### Finding the biaxial strain in the (010) plane that gives Ti2VSi3 (Amm2) the wanted density

Which biaxial strain in the (010) plane gives Ti2VSi3 (Amm2) a density of 4.719 g/cm³, within 0.005 g/cm³? Calculations with AM05 in VASP 6.6.1 settle this. We can run the calculations only at -1, -0.5, 0, +0.5 and +1 %.

Starting at 0 %, we obtain 4.707 g/cm³. The current value is too low. Physics tells us that stretching a crystal usually lowers its density. On that basis we pick -0.5 % next and get 4.730 g/cm³. No setting reaches 4.719 g/cm³ within the tolerance. The target lies between the results for -0.5 % and 0 %, but neither comes close enough. The closest is -0.5 %, with 4.730 g/cm³. A straight line between the two results reaches 4.719 g/cm³ at about -0.26 %.